### Tuning the mean nearest-neighbour distance of Ga3InAs2N2 (Pm) by pressure

The question for Ga3InAs2N2 (Pm) is which pressure puts its mean nearest-neighbour distance at 2.073 Å, allowing 0.004 Å either way. We find out with SevenNet-l3i5 calculations in SevenNet. Calculations were possible only at 0, 4, 8 and 12 GPa.

The search begins at 12 GPa, with a result of 2.047 Å. The value so far is too low. Since pressure usually brings the atoms closer together, the next setting should lie on the side that corrects this, so we try 4 GPa, which gives 2.094 Å. From the last two runs, a linear estimate gives about 7.6 GPa. We take the nearest available setting, 8 GPa, and obtain 2.070 Å. Since the result now agrees with the target within the tolerance, no further runs are needed.